The task: find the biaxial strain in the (001) plane at which ZnS (zinc blende) has a volume per atom of 19.67 Å³, give or take 0.02 Å³. Calculations with rev-vdW-DF2, run in VASP 6.6.1, will answer it. Before you choose, check which settings are available. The calculations exist only for -0.8, 0, +0.8 and +1.6 %.

The first calculation, at +1.6 %, gives 20.05 Å³. So far the value is too high. Since stretching a crystal usually gives it more volume, the next setting should lie on the side this points to, so we try +0.8 %. It gives 19.94 Å³. Next, we draw a straight line through the last two points. It meets the target near -1.16 %, so we run at -0.8 %, the closest setting, and get 19.68 Å³. This result is close enough to the target of 19.67 Å³, and the search stops here after three runs.